# Searching over the pressure for a target lattice parameter a in LaScO3 (R-3c)

We look for the pressure that brings the lattice parameter a of LaScO3 (R-3c) to 5.732 Å, with a tolerance of 0.003 Å, using PET-MAD-S 1.6 calculations in UPET. Calculations are possible at 0, 2, 4 and 6 GPa, but not at any setting in between.

At 0 GPa, the first calculation gives 5.754 Å.

The current value is too high, and pressure usually shortens the lattice parameters. This points towards 2 GPa, where the result is 5.734 Å.

The target of 5.732 Å is reached at 2 GPa, which gives 5.734 Å. This took two runs.